For TiO2 (Pbca), the question is which biaxial strain in the (001) plane brings the effective electron mass to 1.43 mₑ, within 0.01 mₑ. Runs with PBE in CP2K 2026.2 settle it. The crystal structures had been relaxed beforehand with another method, PBEsol. For this question the available settings are -0.5, 0, +0.5 and +1 %, and the answer must be drawn from among them.

The search starts at 0 %, where the calculation gives 1.52 mₑ. The value is too high. Since one run alone does not show which way to go, we make a second at +0.5 %, which gives 1.57 mₑ.

A straight line through the last two runs reaches the target at about -0.90 %. The nearest setting available is -0.5 %, which gives 1.43 mₑ. This is close enough to the target, and no further run is needed.